This section determines the strain along [100] under uniaxial stress at which the uniaxial stress of SrCuTeF (P4/nmm) reaches -1.0 GPa, within 0.2 GPa, using r2SCAN+SOC calculations in the unnamed code. Runs can be carried out at -2.4, -1.2, +1.2 and +2.4 %, and at no other setting.

A first calculation at +1.2 % yields 1.0 GPa. The value obtained so far is too high. Since more stretching needs more tensile stress, the next run uses -1.2 %, which gives -1.1 GPa.

With the result inside the tolerance, the search is complete after two runs. Interpolation between the runs places a value of exactly -1.0 GPa at about -1.09 %.